Which of the crystals of two elements has the wanted longitudinal speed of sound

We look for a crystal with a longitudinal speed of sound of 4.24 km/s, allowing 0.07 km/s, among 12 crystals of two elements. One candidate at a time is calculated with PBEsol in VASP. The table below lists the volume per atom of each candidate, taken from earlier calculations.

\begin{tabular}{lrr}
\hline
candidate & structure & volume per atom (Å³) \\
\hline
Cu2Sb & P4/nmm & 15.80 \\
LiPt & WC type & 13.45 \\
Ta2Mo3 & I4/mmm & 16.14 \\
CoAs & NiAs type & 13.22 \\
FeCu & P4/mmm & 11.26 \\
FePd & NiAs type & 13.24 \\
AlAg & I4\_1/amd & 16.24 \\
WSi & WC type & 14.68 \\
CoSe & rock salt & 14.21 \\
Cr3Sn & Pm-3n & 13.24 \\
Al2Cd & Immm & 18.32 \\
NiHg3 & Cu3Au type & 18.14 \\
\hline
\end{tabular}

For crystals of two elements, previous results suggest a simple guide: where the volume per atom is larger, the longitudinal speed of sound is mostly lower. The candidates are picked with this in mind. The first calculation, for FePd, gives a longitudinal speed of sound of 5.33 km/s. That is too high, so the next candidate has a larger volume per atom: Cu2Sb, with 15.80 Å³. It gives 4.38 km/s. A straight line through the last two results puts the target at a volume per atom of about 16.18 Å³. Of the candidates left, Ta2Mo3 comes nearest (16.14 Å³), and it gives 5.46 km/s. This is a step in the wrong direction. For Ta2Mo3 the volume per atom did not predict the result well, which shows that other factors matter too. The search goes on. Since the result lies above the target, we turn to a crystal with a larger volume per atom. This is Al2Cd, at 18.32 Å³, and it gives 4.24 km/s. That is within the tolerance of the target, and this crystal is the one we wanted.